## Finding the right strain along [11-20] under uniaxial stress for the minimum direct gap of AlN (wurtzite)

Our aim was to tune the strain along [11-20] under uniaxial stress until the minimum direct gap of AlN (wurtzite) came within 0.01 eV of 5.89 eV. All runs were done in VASP with G0W0@PBE. The structures we used were relaxed beforehand with a different method, PBEsol. The calculations could be done at -1.5, -0.75, 0, +0.75 and +1.5 % only.

The first run, at 0 %, gives 5.79 eV. The value is below the target, but from a single run we do not know in which direction to move. A second run at +1.5 % gives 5.67 eV.

Drawing a straight line through the last two results puts the target near -1.25 %, so we ran the closest available setting, -1.5 %, and got 5.90 eV. That lies within the tolerance of the target, so no more runs are needed.